### Adjusting strain along [100] under uniaxial stress to obtain a given uniaxial stress for GeO2 (rutile)

The question taken up next concerns GeO2 (rutile): which strain along [100] under uniaxial stress gives it a uniaxial stress of -2.642 GPa, to within 0.300 GPa? It is settled by calculations with SevenNet-l3i5 in SevenNet. Calculations are available at -1.6, -0.8, +0.8 and +1.6 % and at no other settings.

Starting at -0.8 % gives a value of -1.397 GPa. So far the result is too high. It is known that more stretching needs more tensile stress, and this points the search toward -1.6 %. The value there is -2.809 GPa. The target of -2.642 GPa is thereby met within the tolerance, after two runs in all.